**Screening crystals of four elements for a target elastic constant C44**

Question: which of 12 crystals of four elements has an elastic constant C44 of 187.0 GPa, within 4.0 GPa? The elastic constant C44 is calculated for one candidate at a time with PET-OMAD-S in UPET 0.3.1. Earlier calculations give the volume per atom for every candidate, as listed below.

```
candidate           volume per atom (Å³)
Al2Ga4PN5 (P3m1)                    12.2
Zn2HgTe2Se (I-4m2)                  28.1
Al2CuGeC (P3m1)                     14.5
TaNbCu6Se8 (P-42m)                  21.8
Sc2ZnCuSi4 (P-4m2)                  15.2
Ta3V2WC6 (P-6)                      10.9
HfInIrRu (F-43m)                    16.4
AlB2AsP2 (P3m1)                     15.0
Al5GaPN5 (P3m1)                     11.8
ScAgSeS (R3m)                       19.7
Ti2VCN2 (P-3m1)                      9.2
MgZn2CdS4 (P3m1)                    21.4
```

Guided by earlier results for crystals of four elements, where a larger volume per atom mostly came with a lower elastic constant C44, the search picks candidates accordingly.

The first candidate is HfInIrRu, and its elastic constant C44 comes out as 116.0 GPa.

That is too low, so a crystal with a smaller volume per atom is next: Ti2VCN2, with a volume per atom of 9.2 Å³. It gives 189.8 GPa.

That matches the target of 187.0 GPa, and the search ends after two runs.